We wish to determine the biaxial strain in the (0001) plane for which PtTe (R-3m) has a Fermi velocity of 7.66 ×10⁵ m/s, allowing a tolerance of 0.01 ×10⁵ m/s. Each trial is a calculation with rev-vdW-DF2, carried out in VASP. The admissible settings for a run are 0, +0.5, +1 and +1.5 %. No other values can be treated.

Starting at 0 %, we obtain 7.72 ×10⁵ m/s. The first run was made at the extreme setting, and the value obtained is too high. Only settings on one side remain, so +0.5 % is taken next. It gives 7.70 ×10⁵ m/s. From a linear estimate based on the last two runs, the target should be reached at about +1.50 %. The run at +1.5 %, the nearest possible setting, gives 7.62 ×10⁵ m/s. A linear estimate from the last two results places the target near +1.00 %. We therefore run at +1 %, the nearest setting available, and obtain 7.66 ×10⁵ m/s. The result is within the tolerance, so the target of 7.66 ×10⁵ m/s is met and no further runs are needed.